At which biaxial strain in the (11-20) plane does the mean nearest-neighbour distance of ScAl5N6 (R3) come to 1.920 Å? The answer is found by calculations with PET-OMAD-S in UPET 0.3.1. A deviation of up to 0.001 Å is accepted. Calculations are restricted to the settings 0, +1, +2 and +3 %.

At +2 %, the first run gives 1.916 Å.
The value so far is too low. Since stretching a crystal usually moves its atoms apart, the next setting is taken from the side this points to. That setting is +3 %. It gives 1.921 Å.
The target of 1.920 Å is reached within the tolerance. The search stops after two runs.
The exact target of 1.920 Å corresponds to about +2.80 %, interpolated from the runs.